**Selection of crystals that contain selenium by formation energy**

The search seeks, among 12 crystals that contain selenium, one with a formation energy of -0.2699 eV/atom to within 0.0200 eV/atom, calculating each candidate in turn with LDA in CP2K.

The candidates, with their known mean atomic mass:

<table>
<tr><th>candidate</th><th>mean atomic mass (u)</th></tr>
<tr><td>Bi2Sb2Te3Se3 (R3m)</td><td>128</td></tr>
<tr><td>AlGaAg2Se4 (I-4)</td><td>79</td></tr>
<tr><td>Mo4Te7Se (P3m1)</td><td>113</td></tr>
<tr><td>GeSnTeSe (Pmm2)</td><td>99</td></tr>
<tr><td>Sb4Se3S3 (Pm)</td><td>82</td></tr>
<tr><td>AlGa2InSe6 (R3)</td><td>76</td></tr>
<tr><td>Zn3Cd2Se2S3 (R3m)</td><td>68</td></tr>
<tr><td>GeSb2Se4 (I-4m2)</td><td>90</td></tr>
<tr><td>Sb2Se2O (P4/nmm)</td><td>83</td></tr>
<tr><td>Sn4Se5S3 (Cm)</td><td>80</td></tr>
<tr><td>Ga2Te2Se (C2/m)</td><td>95</td></tr>
<tr><td>Ge2TeSe (P4/mmm)</td><td>88</td></tr>
</table>

Candidates are selected according to a trend among crystals that contain selenium: earlier results show that a higher mean atomic mass mostly goes with a higher formation energy. The first calculation, of Bi2Sb2Te3Se3, yields -0.2358 eV/atom. To lower the result, Mo4Te7Se, with a lower mean atomic mass of 113 u, is calculated next: -0.2574 eV/atom. This crystal meets the criterion, and the search concludes after two runs.